Calculations with PET-MAD-S 1.6 in UPET are used to identify which of 14 crystals of space group C222 has a density of 5.120 g/cm³, to within 0.200 g/cm³. They are done one candidate at a time. The mean atomic mass is already known for each candidate and is listed below.

```
candidate    mean atomic mass (u)
W2MoGe6                     99.93
In3As2P                     87.55
Ta2MoSi6                    69.60
HfSn3O8                     55.22
Ti2VWSi8                    46.27
Ti2TaVSi8                   46.03
NbW2Si6                     69.90
Ta2WGe6                    109.06
Ta4Nb4SiCN4                 85.11
NbAl6W2                     69.16
Ta3Si2Ge4                   98.84
Ge2BiSb3S8                  69.71
TiNbSi3Ge                   49.61
HfTi3O8                     37.51
```

The choice is guided by earlier results for crystals of space group C222, which show that those with a higher mean atomic mass mostly have a higher density. Starting with Ta2WGe6, the density is found to be 11.620 g/cm³. The result exceeds the target. The next candidate therefore has a lower mean atomic mass: TiNbSi3Ge (49.61 u), which gives 5.633 g/cm³. A straight line through the last two results puts the target at a mean atomic mass of about 44.52 u. Of the remaining candidates, Ti2TaVSi8 comes nearest (46.03 u), and it gives 5.623 g/cm³. The value is above the target, which points to a lower mean atomic mass. Accordingly, HfTi3O8 (mean atomic mass 37.51 u) is calculated and gives 5.179 g/cm³. This agrees with the target of 5.120 g/cm³ within the tolerance, which identifies the crystal sought after four runs.